Which of 9 crystals that contain tellurium has a maximum zone-centre phonon frequency without LO shift of 322.24 cm⁻¹, within 20.00 cm⁻¹? We calculate the maximum zone-centre phonon frequency without LO shift for one candidate at a time, using SevenNet-l3i5 in SevenNet 0.13.0.

For every candidate, the mean nearest-neighbour distance is already known from earlier calculations. Here they are.

| candidate | structure | mean nearest-neighbour distance (Å) |
|---|---|---|
| Sc4TeSeO4 | Cmmm | 2.33 |
| Zn6TeS5 | P3m1 | 2.38 |
| BaLaAgTeO6 | F-43m | 2.19 |
| Na6Te2ClO8F | Fm-3m | 2.09 |
| Pb2TeO5 | C2/m | 2.04 |
| CdGe2Te3 | P-3m1 | 3.01 |
| CaRuTeO2 | P4/mmm | 2.34 |
| Zn3Cd2Te3Se2 | Cm | 2.60 |
| ZnTe | zinc blende | 2.68 |

In earlier results for crystals that contain tellurium, crystals with a larger mean nearest-neighbour distance mostly show a lower maximum zone-centre phonon frequency without LO shift. The choice of candidate follows this trend.

Our first calculation is for Pb2TeO5. The maximum zone-centre phonon frequency without LO shift is 722.92 cm⁻¹. That is too high, so next we pick a crystal with a larger mean nearest-neighbour distance: Zn3Cd2Te3Se2, at 2.60 Å. It gives 192.37 cm⁻¹. The last two results define a straight line. It reaches the target at a mean nearest-neighbour distance of roughly 2.46 Å, so we take Zn6TeS5, with 2.38 Å. The result is 318.51 cm⁻¹. That value is near enough to the target, and we stop here with this crystal.